A search over films with (11-20) faces for a set band gap

The task is to find, among 13 films with (11-20) faces, a crystal whose band gap is 2.622 eV. A deviation of 0.050 eV is allowed. The calculations use PBEsol+D3(BJ) in SIESTA, one crystal after another. From earlier calculations, each candidate has a known mean nearest-neighbour distance. The table gives them.

| candidate | crystal structure | film | mean nearest-neighbour distance (Å) |
|---|---|---|---|
| ZnCdSe2(11-20) | R3m | 6.2 Å | 2.4714 |
| Zn3Cd2S5(11-20) | R3m | 5.9 Å | 2.3329 |
| CdZnS2(11-20) | P3m1 | 5.9 Å | 2.3452 |
| RbLaF4(11-20) | R-3m | 4.2 Å | 2.3541 |
| Zn2AsBr(11-20) | R3m | 8.1 Å | 2.4046 |
| AlInP2(11-20) | R3m | 4.0 Å | 2.3699 |
| KBiS2(11-20) | R-3m | 4.2 Å | 2.6924 |
| MgHgS2(11-20) | R3m | 8.1 Å | 2.4355 |
| In2S3(11-20) | R-3c | 9.9 Å | 2.5309 |
| LaAgF4(11-20) | R-3m | 8.3 Å | 2.3317 |
| CdS(11-20) | wurtzite | 6.2 Å | 2.4730 |
| MgZnO2(11-20) | P3m1 | 8.2 Å | 1.9299 |
| Sr2IN(11-20) | R-3m | 7.9 Å | 2.6362 |

What do earlier results tell us? For films with (11-20) faces, the band gap is mostly smaller when the mean nearest-neighbour distance is larger. We pick candidates with this in mind.

1. The first candidate is CdS(11-20). Its band gap comes out as 2.265 eV.
2. We are too low. A crystal with a smaller mean nearest-neighbour distance should help. MgHgS2(11-20) has 2.4355 Å and gives 1.902 eV.
3. The value for MgHgS2(11-20) went away from the target. The mean nearest-neighbour distance is clearly not the only factor. The search continues. We are too low. A crystal with a smaller mean nearest-neighbour distance should help. Zn3Cd2S5(11-20) has 2.3329 Å and gives 2.539 eV.
4. Draw a straight line through the last two points. It meets the target near a mean nearest-neighbour distance of 2.3195 Å. The closest remaining candidate is LaAgF4(11-20) (2.3317 Å). The result is 2.618 eV.

This crystal is the one we were looking for.